# Which biaxial strain in the (001) plane brings the minimum direct gap of SiSe2 (Ibam) to a set value?

You vary the biaxial strain in the (001) plane for SiSe2 (Ibam) until its minimum direct gap comes to 2.31 eV within 0.01 eV. The calculations run in VASP with r2SCAN+D3(BJ). You can run the calculation only at -1.5, -0.75, 0, +0.75 and +1.5 %.

Run one uses 0 % and returns 2.29 eV. Too low, and with only one point you cannot tell the direction. The next run, at -0.75 %, gives 2.27 eV. From a linear estimate, the target lies at about +0.75 %. You run the nearest setting, +0.75 %, which gives 2.31 eV. That meets the target within the tolerance. The search ends here, after three runs.